The target is a volume per atom of 22.59 Å³ for GaAl3As4 (P-43m), with a tolerance of 0.04 Å³, and the setting to be varied is the biaxial strain in the (111) plane. The calculations are done with PBE+D3(BJ) in Quantum ESPRESSO. It should be kept in mind that the runs are restricted to the settings -2.25, -1.5, -0.75 and 0 %.

The search begins at 0 %, where the result is 22.82 Å³.

Stretching a crystal usually gives it more volume, as is known from physics. With the current value too high, this fixes the side on which the next setting lies, and −1.5 % was therefore run. Its result was 22.31 Å³.

The last two runs define a straight line that crosses the target at about −0.68 %. Of the available settings, −0.75 % is closest, and it yields 22.56 Å³.

This is close enough to the target to end the search, which took three runs in total.